**The pressure that gives Zn2SeS (P3m1) a chosen maximum zone-centre phonon frequency without LO shift**

Calculations with PBE, run in the unnamed code, were used to find the pressure that brings the maximum zone-centre phonon frequency without LO shift of Zn2SeS (P3m1) to 318.40 cm⁻¹, allowing a deviation of 1.00 cm⁻¹. Calculations for this entry are available only at 0, 1, 2 and 3 GPa.

A first calculation at 0 GPa returns 314.95 cm⁻¹. The opening run sat at the end of the available range and fell short of the target. Only one direction is left to try, so 1 GPa follows, with a result of 321.13 cm⁻¹. No available setting reaches the target of 318.40 cm⁻¹ within the tolerance. It falls between the results of the neighbours 0 GPa and 1 GPa, of which 1 GPa, with 321.13 cm⁻¹, is the closer. Joining the two results with a straight line puts the target at approximately 0.6 GPa.